# YOs2ReSi2 (Cmmm): adjusting pressure to reach a required mean nearest-neighbour distance

We seek the pressure for which the calculated mean nearest-neighbour distance of YOs2ReSi2 (Cmmm) equals 2.5473 Å within 0.0010 Å. All runs use optB86b-vdW in VASP 6.6.1. The setting can take only the values 0, 1.5, 3, 4.5 and 6 GPa, and each run uses one of these.

The search starts at 1.5 GPa. The result there is 2.5622 Å. The value so far is too high. Since pressure usually brings the atoms closer together, the next setting is 3 GPa, which gives 2.5570 Å. From a linear estimate based on the last two runs, the target should be reached at roughly 5.8 GPa. The nearest available setting is 6 GPa, so the next run is made there. It gives 2.5469 Å. This agrees with the target of 2.5473 Å to within the tolerance, which ends the search after three runs.